The goal is an elastic constant C44 of 55.22 GPa for ScGaN2 (P3m1), with a tolerance of 2.00 GPa. We vary the biaxial strain in the (0001) plane and calculate each case with PBEsol in Quantum ESPRESSO 7.5. Not every setting can be computed. The runs are limited to -3, -1.5, 0, +1.5 and +3 %.

A first calculation at -3 % gives 34.07 GPa.

The opening run, at one extreme of the settings, fell short of the target. Because of this, only settings on one side are left. We try 0 % next and obtain 54.53 GPa.

This meets the target of 55.22 GPa within the tolerance. The search took two runs.